Among 11 crystals of space group P-6m2, we look for one whose c-axis phonon-limited resistivity at 300 K is 67 μΩ cm, give or take 6 μΩ cm, using PBEsol in the unnamed plane-wave code to calculate one candidate after another.

Earlier calculations supply one number per candidate, the Drude plasma energy:

```json
[
  {"candidate": "ZrMoN2", "Drude plasma energy (eV)": 3.392},
  {"candidate": "Nb2WCN2", "Drude plasma energy (eV)": 2.577},
  {"candidate": "InPd2Sb", "Drude plasma energy (eV)": 6.516},
  {"candidate": "BaAlGa", "Drude plasma energy (eV)": 2.656},
  {"candidate": "Nb2MoN3", "Drude plasma energy (eV)": 4.012},
  {"candidate": "Ta2P3", "Drude plasma energy (eV)": 3.166},
  {"candidate": "TiW2N3", "Drude plasma energy (eV)": 4.225},
  {"candidate": "TaRuGe", "Drude plasma energy (eV)": 5.742},
  {"candidate": "TiAl2Ag", "Drude plasma energy (eV)": 3.744},
  {"candidate": "Mo2AsN", "Drude plasma energy (eV)": 5.110},
  {"candidate": "HfTaN2", "Drude plasma energy (eV)": 4.539}
]
```

The search is guided by earlier results for crystals of space group P-6m2, in which a higher Drude plasma energy usually came with a lower c-axis phonon-limited resistivity at 300 K.

1. Calculated first, HfTaN2 yields a c-axis phonon-limited resistivity at 300 K of 13 μΩ cm.
2. The result is too low. Aiming higher, we pick a candidate with a lower Drude plasma energy, namely ZrMoN2 with 3.392 eV, and obtain 96 μΩ cm.
3. The last two results, taken along a straight line, suggest a Drude plasma energy of about 3.793 eV. Among the remaining candidates, TiAl2Ag with 3.744 eV lies closest. Its result is 67 μΩ cm.

This crystal meets the target, and the search stops here.